To see where the Debye temperature of Al6P5N (P31m) comes to 1120 K within 30 K, I varied the share of Al replaced by B and calculated each case with PET-MAD-S 1.6 in UPET. Of all the settings, only 0, 33.3, 66.7, 83.3 and 100 % are open to me for runs.

The first calculation was at 0 %. It came out at 595 K. The value from my first run was too low, and that run had used the last setting available in that direction. That left one side only, so I tried 33.3 % and got 702 K. Still not far enough, so I pushed on to 66.7 %, which gave 883 K. That moved toward the target, though not enough. I continued to 83.3 % and got 971 K. The direction was right but the step too small, so the next run was at 100 %, which gave 1125 K. This meets the target of 1120 K within the tolerance, and I ended the search after five runs. From an interpolation between the runs, I'd put the point of exactly 1120 K at roughly 99.5 %.

Below are all the runs I just described, in the order I made them.

```
share replaced (%)  elastic Debye temperature (K)
0                                             595
33.3                                          702
66.7                                          883
83.3                                          971
100                                          1125
```